**Target band gap of Ga2SeS (single layer): scan over biaxial strain in its plane**

Calculations with PBE in GPAW 26.7.0 were run for Ga2SeS (single layer) to find the biaxial strain in its plane giving a band gap of 1.71 eV, within 0.04 eV. Runs could be carried out only at 0, +1, +2 and +4 %.

Starting at 0 %, the calculation returned 2.02 eV. The opening run sat at one end of the range of settings, and its result was too high. That left settings on one side only, and the run at +1 % that followed gave 1.82 eV. The last two runs, joined by a straight line, pointed to about +1.6 %. The next run was therefore made at +2 %, the nearest available setting, and gave 1.62 eV. The search ended without a match. Between +1 % and +2 %, which are neighbours among the available settings, the result crossed 1.71 eV, yet neither value was close enough. Of the two, +2 % was closer with 1.62 eV. Interpolating linearly gave an estimate of about +1.6 %.